The question is which of 15 crystals that contain hydrogen has a minimum direct gap of 1.9 eV, within 0.1 eV. I calculate the minimum direct gap for one candidate at a time with rSCAN in GPAW 26.7.0. Before these calculations, I had relaxed the crystal structures with PBEsol.

For every candidate I already have the mean atomic mass:

| candidate | structure | mean atomic mass (u) |
|---|---|---|
| AgHF2 | R-3m | 36.72 |
| CuH | wurtzite | 32.28 |
| KAgB2H8 | P3m1 | 14.72 |
| LiTa2HO6 | R3 | 46.58 |
| Mg4H7F | Amm2 | 10.27 |
| KP2HO6 | R32 | 19.80 |
| LiP2HO6 | R32 | 16.59 |
| SrLi2PbH6 | P4/mmm | 31.47 |
| NaAgB2H8 | P3m1 | 13.38 |
| KPH2SO3 | Cm | 19.02 |
| LiH | rock salt | 3.97 |
| Sc2H2C | I-4m2 | 20.79 |
| Lu2H2C | I-4m2 | 72.79 |
| BaSrLi2H6 | P4/mmm | 24.49 |
| CuAgB2H8 | P3m1 | 16.76 |

For crystals that contain hydrogen, earlier results show the mean atomic mass and the minimum direct gap mostly moving in opposite directions: a higher mean atomic mass, a smaller minimum direct gap. I choose the candidates with this in mind.

For the first candidate, NaAgB2H8, the result is 3.8 eV.

With the result above the target, I go to a higher mean atomic mass and calculate AgHF2 (36.72 u). It gives 1.9 eV.

This is the crystal sought. The search is complete.